The question was which of 9 crystals that contain barium had a minimum direct gap of 5.71 eV, within 0.20 eV. We calculated the minimum direct gap one candidate at a time, with HSE06 in the unnamed code.

The volume per atom of every candidate was already known from earlier calculations. Here they are.

| candidate | volume per atom (Å³) |
|---|---|
| BaAgP (P6_3/mmc) | 26.180 |
| Ba3Zr2HfO9 (P-3m1) | 14.673 |
| BaPb3O4 (I4mm) | 22.684 |
| Ba4P2O (Cmce) | 31.691 |
| Ba2Na4SrCaBi4 (C2/m) | 34.053 |
| Ba3Zr2TiO9 (P-3m1) | 13.959 |
| BaSnO3 (cubic perovskite) | 14.002 |
| Ba2TaBiO6 (C2/m) | 15.684 |
| Ba2TaGaO6 (Fm-3m) | 13.034 |

We relied on a trend seen in crystals that contain barium. Where the volume per atom was larger, the minimum direct gap was mostly smaller. The next candidate was picked on that basis.

BaSnO3 was calculated first. The minimum direct gap was 3.05 eV.

That was too low. So a crystal with a smaller volume per atom came next: Ba2TaGaO6, with 13.034 Å³. It gave 5.58 eV.

That result lay within the tolerance. This was the crystal looked for, found after two runs.